Progress on finding the strain along [001] under uniaxial stress that gives WO3 (Pbca) the wanted volume per atom

For WO3 (Pbca) we set out to find the strain along [001] under uniaxial stress at which its volume per atom reaches 14.265 Å³, within 0.009 Å³, by calculation with PBE in VASP. The calculations could only be carried out at -1, 0, +1 and +2 %, so the answer has to be read from these settings.

The search opened with a run at 0 %, which gave 14.313 Å³. Since stretching a crystal usually gives it more volume, and the value found so far was too high, the search shifted to -1 %, where the result was 14.264 Å³.

This brought the search to an end after two runs: the setting -1 % gives 14.264 Å³, as close to 14.265 Å³ as required. Interpolating between the runs, we estimate that exactly 14.265 Å³ would be reached at about -0.98 %.